At which share of Te replaced by S does the transverse speed of sound of Zn4Te3Se (P-43m) reach 2.504 km/s, within 0.030 km/s? Calculations with Stillinger-Weber in LAMMPS are used to find out. Results can be obtained at 0, 33.3, 66.7 and 100 %, but not at intermediate settings.

Run one is made at 0 % and gives 2.149 km/s.
A value too low at the extreme setting leaves settings on one side only. Of these, 33.3 % comes next. Its result is 2.506 km/s.
This is within the tolerance, and the search ends.